We have 11 crystals that contain tellurium, and we want the one whose formation energy comes to -0.516 eV/atom, give or take 0.020 eV/atom. Each candidate gets its own PET-OMat-S+D3(BJ) calculation in UPET. The table below lists the volume per atom for each candidate, taken from earlier calculations.

```json
[
  {"candidate": "Li2Sc2Te3Se", "structure": "R3m", "volume per atom (Å³)": 29.7},
  {"candidate": "Bi2SbAsTe3Se3", "structure": "Pm", "volume per atom (Å³)": 28.9},
  {"candidate": "In4Bi2Te8Se", "structure": "Cm", "volume per atom (Å³)": 30.7},
  {"candidate": "NaSbTe2", "structure": "R-3m", "volume per atom (Å³)": 30.3},
  {"candidate": "Al2TeSe", "structure": "P-6m2", "volume per atom (Å³)": 27.5},
  {"candidate": "Bi4AsTe4Br", "structure": "C2/m", "volume per atom (Å³)": 32.0},
  {"candidate": "Al6Ga2Te2Se3S3", "structure": "P3m1", "volume per atom (Å³)": 24.6},
  {"candidate": "Zn2TeSe", "structure": "Pm", "volume per atom (Å³)": 25.3},
  {"candidate": "InSb3Te5Se", "structure": "Pm", "volume per atom (Å³)": 30.2},
  {"candidate": "BiSbTe3", "structure": "R3m", "volume per atom (Å³)": 32.9},
  {"candidate": "Zn2CdTe2Se", "structure": "I-4m2", "volume per atom (Å³)": 28.2}
]
```

We can use a trend from earlier results: among crystals that contain tellurium, the volume per atom and the formation energy mostly rise together. So when the formation energy should be higher, we pick a candidate whose volume per atom is larger.

1. We begin with In4Bi2Te8Se. The calculation gives -0.254 eV/atom.
2. The result exceeds the target. The next choice, Zn2CdTe2Se, has a smaller volume per atom of 28.2 Å³ and gives -0.433 eV/atom.
3. From the last two results, a straight line says we need a volume per atom of roughly 27.0 Å³. Among the remaining crystals, Al2TeSe is nearest with 27.5 Å³. Its result is -0.436 eV/atom.
4. Too high. Zn2TeSe, whose volume per atom is 25.3 Å³, is smaller in volume per atom and gives -0.507 eV/atom.

That settles it: this is the crystal we were looking for, found after four runs.